We determine the strain along [001] under uniaxial stress for which the transverse strain of Li4SiGeO6 (Cm) comes to 0.329 %, within 0.060 %, by a sequence of calculations with PBEsol in VASP. At settings other than -2.4, -1.2, +1.2 and +2.4 %, no runs could be done.

A first run is made at +1.2 %. It gives -0.306 %. It is known that a crystal that is stretched in one direction usually shrinks across it. With the current value too low, the search therefore moves to -1.2 %, where the result is 0.336 %. With this value the tolerance is met, and the search is complete.